Among 11 chlorine-doped crystals that contain selenium, I looked for one with a maximum gap near the Fermi level of 0.655 eV to within 0.080 eV, running r2SCAN in VASP on one candidate after the other. The table lists the distance to the site's neighbours for each candidate, as obtained in earlier calculations.

| candidate | crystal structure | defect | mean distance to neighbours (Å) |
|---|---|---|---|
| GaSe | – | Cl-doped, sheet, cell of 36 atoms | 2.538 |
| GaSb3Te2Se4 | – | Cl-doped, sheet, cell of 20 atoms | 2.995 |
| Zn3Se2S | P3m1 | Cl-doped, cell of 24 atoms | 2.585 |
| Zn3SeS2 | P3m1 | Cl-doped, cell of 24 atoms | 2.559 |
| Mg3TeSeS | Imm2 | Cl-doped, cell of 30 atoms | 2.690 |
| Na4SeSO8 | F222 | Cl-doped, cell of 28 atoms | 2.685 |
| Cd3SeS2 | P3m1 | Cl-doped, cell of 24 atoms | 2.786 |
| Pb4Se3S | P4/mmm | Cl-doped, cell of 32 atoms | 3.173 |
| Pb2SeS | P4/nmm | Cl-doped, cell of 32 atoms | 3.151 |
| In2CdSe4 | P-42m | Cl-doped, cell of 28 atoms | 2.719 |
| Sn2SeS3 | Imm2 | Cl-doped, cell of 24 atoms | 2.791 |

Earlier results for chlorine-doped crystals that contain selenium show that those with a larger distance to the site's neighbours mostly have a smaller maximum gap near the Fermi level. That guides the choice of the next candidate.

1. First up is Cl-doped Cd3SeS2. Its maximum gap near the Fermi level comes out at 1.021 eV.
2. The last result lies above the target. Going to a larger distance to the site's neighbours, the choice is Cl-doped Sn2SeS3 with 2.791 Å, giving 0.890 eV.
3. The result is above the target, so I moved to a crystal with a larger distance to the site's neighbours, namely Cl-doped Pb2SeS at 3.151 Å. It gives 0.432 eV.
4. The straight line through the two most recent results crosses the target at a distance to the site's neighbours of about 2.976 Å. Cl-doped GaSb3Te2Se4, at 2.995 Å, is the closest candidate left and gives 0.647 eV.

This is close enough to 0.655 eV, and the search ends here after four runs.